Thickness of a film with (11-20) faces required for a given band gap of ZnCdSeS (R3m)

At which thickness of a film with (11-20) faces does ZnCdSeS (R3m) attain a band gap of 1.65 eV, within 0.02 eV? The question was addressed by a series of PBE+D3(BJ) calculations in GPAW 26.7.0. The crystal structures used here had previously been relaxed with PBEsol. Of all conceivable settings, runs are possible only at 6, 8, 10 and 12 Å.

The first run, at 8 Å, gave 1.86 eV.

Being above the target, this value calls for a second run to show which way to go. At 10 Å, 1.66 eV was obtained.

This is within the tolerance of the target, and the search was ended after two runs.